The question here is at which biaxial strain in the (010) plane the density of Si3Ge4Sn (Amm2) reaches 4.572 g/cm³, within 0.008 g/cm³, and calculations with LDA in VASP 6.6.1 are used to answer it. The calculations, however, can be carried out only at the settings -3, -2, -1 and 0 %, and the answer must therefore be sought among these values.

The first run, at 0 %, gives 4.509 g/cm³. It is known that stretching a crystal usually lowers its density. With the current value too low, this fixes the side on which the search must continue, and the run with -1 % returned 4.574 g/cm³. This meets the target 4.572 g/cm³ within the tolerance, which concludes the search after two runs.